### Search over strain along a shortest lattice vector under uniaxial stress for a target band gap in ZrSe2 (single layer)

To find the strain along a shortest lattice vector under uniaxial stress at which the band gap of ZrSe2 (single layer) comes to 0.344 eV within 0.005 eV, we ran PBEsol calculations in Quantum ESPRESSO 7.5. The possible settings were -1.2, 0, +1.2 and +2.4 %, and runs were restricted to these.

We started at -1.2 %, which gave 0.203 eV. After the first run at the end of the range gave too low a value, the only settings left were on one side of it. We ran +1.2 % next. The result was 0.341 eV. With that, the target was met and the search was closed.